Calculations with PBE in SIESTA, carried out for one candidate at a time, are used to find which of 9 crystals that contain sulfur has a Fermi velocity of 2.65 ×10⁵ m/s within 0.10 ×10⁵ m/s. The mean nearest-neighbour distance of every candidate is known from earlier calculations and is given in the following table.

```
candidate          mean nearest-neighbour distance (Å)
NaVS2 (R3m)                                      2.564
Zn2SeS (R-3m)                                    2.617
Fe2SO (R-3m)                                     2.246
CdHgS2 (P4/mmm)                                  2.775
AgS (zinc blende)                                2.487
NiS (NiAs type)                                  2.381
Hg2TeS (R-3m)                                    2.845
LiNiSO (R3m)                                     2.093
TiS (NiAs type)                                  2.487
```

For crystals that contain sulfur, previous results show a higher Fermi velocity in most cases where the mean nearest-neighbour distance is larger. This relation directs the search.

Calculated first, Zn2SeS has a Fermi velocity of 3.62 ×10⁵ m/s.

A result above the target calls for a crystal with a smaller mean nearest-neighbour distance. The next candidate, AgS (2.487 Å), gives 4.43 ×10⁵ m/s.

The calculation for AgS contradicts the rule of thumb, moving the result away from the target. Other factors besides the mean nearest-neighbour distance play a role, and the search continues. A result above the target calls for a crystal with a smaller mean nearest-neighbour distance. The next candidate, LiNiSO (2.093 Å), gives 2.57 ×10⁵ m/s.

The result matches the target of 2.65 ×10⁵ m/s within the tolerance, so this is the crystal that was looked for.